## Finding the biaxial strain in the (0001) plane at which Hf2CrN3 (P-3m1) reaches a target net spin moment per atom

Calculations with PBE in CP2K are used to locate the biaxial strain in the (0001) plane at which Hf2CrN3 (P-3m1) has a net spin moment per atom of 0.341 μB, within 0.005 μB. Calculations are available only at 0, +1.5, +3 and +4.5 %.

Beginning at +3 %, the calculation returns 0.310 μB. A value below the target after one run leaves the direction open, so the next run is placed at +1.5 %. The result is 0.342 μB.

The result is close enough to 0.341 μB to lie within the tolerance, so the search stops here. By interpolation between the runs, the setting for exactly 0.341 μB is about +1.55 %.